Which of 16 films with (11-20) faces has a surface energy of 2.017 J/m², within 0.090 J/m²? We calculate the surface energy one candidate at a time with PET-MAD-S 1.6 in UPET 0.3.1.

Earlier calculations provide the following mean nearest-neighbour distances for the candidates.

```
candidate	crystal structure	film	mean nearest-neighbour distance (Å)
AlBSb2(11-20)	R3m	6.0 Å	2.2413
KNaI2(11-20)	R-3m	7.1 Å	3.2197
HfTiCN(11-20)	R3m	6.3 Å	2.0284
MgZrSb2(11-20)	R-3m	4.0 Å	2.7998
WN(11-20)	WC type	7.1 Å	2.1237
Al2SbP(11-20)	R3m	8.2 Å	2.4243
GaAlAs2(11-20)	R3m	6.0 Å	2.4354
GeSn2C(11-20)	R3m	3.9 Å	2.2218
Y2CoAgSb2(11-20)	R3m	4.6 Å	2.6168
AlB2(11-20)	P6/mmm	10.5 Å	1.9246
W2MoN3(11-20)	P-6m2	4.3 Å	2.0654
Ga3SbP2(11-20)	P3m1	6.0 Å	2.3904
ZnGeAs2(11-20)	R3m	8.0 Å	2.3886
AuPd(11-20)	R-3m	5.7 Å	2.7494
CdAg(11-20)	WC type	10.5 Å	2.8650
HfTaN2(11-20)	P-6m2	9.0 Å	2.1414
```

We are guided by a trend from earlier results for films with (11-20) faces: a larger mean nearest-neighbour distance mostly comes with a lower surface energy. We start with KNaI2(11-20), which gives 0.217 J/m². The value is too low, and Y2CoAgSb2(11-20), having a smaller mean nearest-neighbour distance of 2.6168 Å, is therefore examined. It gives 1.073 J/m². Drawing a straight line through the latest two results gives a mean nearest-neighbour distance of about 1.9519 Å. We calculate AlB2(11-20) (1.9246 Å) and obtain 2.404 J/m². Fitting a straight line to the last two results gives a mean nearest-neighbour distance near 2.1259 Å. Running WN(11-20), at 2.1237 Å, yields 1.965 J/m². WN(11-20) yields 1.965 J/m², close enough to 2.017 J/m². In all, four runs were needed.